Finding the pressure at which ZnSnO2 (Pm) reaches a given lattice parameter b

The question is this. At which pressure does the lattice parameter b of ZnSnO2 (Pm) reach 3.27 Å, within 0.02 Å? Calculations with PET-OMat-S+D3(BJ) in UPET 0.3.1 will answer it. The choice of setting is limited. A run can be made at 0, 4, 8, 12 and 16 GPa only.

We begin at 0 GPa. The result is 3.39 Å.

So far the result is too high. It is known that pressure usually shortens the lattice parameters. The search therefore moves to 4 GPa. The value there is 3.27 Å. That value falls within the tolerance, and the search stops here.